The aim here is to find the biaxial strain in the (0001) plane at which the in-plane stress of ReW3Se4S4 (P3m1) reaches 1.62 GPa within 0.40 GPa, using r2SCAN+D3(BJ) calculations in VASP 6.6.1. Runs are available at -2, -1, +1 and +2 % and at no other settings, which means the setting in question can only be one of these.

The first run, at +2 %, gives 3.42 GPa. It is known that more stretching needs more tensile stress. With the current value too high, this pointed the search toward +1 %, and the run there gave 1.70 GPa. This lies within the tolerance, so the search ends here after two runs.